This entry seeks a crystal with a Debye temperature of 459 K, within 20 K, among 14 crystals that contain osmium. Each candidate is calculated in turn with PBEsol, using the unnamed plane-wave code.

Values of the mean nearest-neighbour distance from earlier calculations are given for each candidate in the table below.

| candidate | structure | mean nearest-neighbour distance (Å) |
|---|---|---|
| Al2RhOs | Heusler | 2.5819 |
| Ru3OsP8 | C2/m | 2.2718 |
| Ca2GaOsO6 | Fm-3m | 2.0835 |
| ThOs2 | cubic Laves | 2.8556 |
| ZrOs | CsCl type | 2.8120 |
| OsP2 | Pnnm | 2.2749 |
| TiOs | CsCl type | 2.6513 |
| Ba2AlOsS6 | Fm-3m | 2.5470 |
| OsB2 | P6_3/mmc | 1.9706 |
| Ba2AlOsSe6 | Fm-3m | 2.6844 |
| RuOs3P8 | C2/m | 2.2739 |
| ThOs2Ge2 | I4/mmm | 2.6149 |
| Ba2InOsO6 | Fm-3m | 2.1665 |
| OsTeSe | Pmn2_1 | 2.5073 |

Earlier results for crystals that contain osmium show that those with a larger mean nearest-neighbour distance mostly have a lower Debye temperature. This guides the choice of candidate.

1. The search begins with Ba2AlOsS6, which gives 307 K.
2. The result falls short of the target. The next candidate is therefore Ru3OsP8, whose mean nearest-neighbour distance is smaller at 2.2718 Å, and it yields 624 K.
3. The straight line through the two most recent results meets the target at a mean nearest-neighbour distance of about 2.4150 Å. Nearest of the rest is OsTeSe, at 2.5073 Å, with a result of 344 K.
4. The value lies below the target, so OsP2, whose mean nearest-neighbour distance of 2.2749 Å is smaller, is calculated next, giving 558 K.

Outcome: no match found. The results gathered, taken together with the rule that steered the search, place the mean nearest-neighbour distance of the wanted crystal between 2.2749 Å and 2.5073 Å. No remaining candidate has a mean nearest-neighbour distance in that interval. Closest result: OsP2, with 558 K.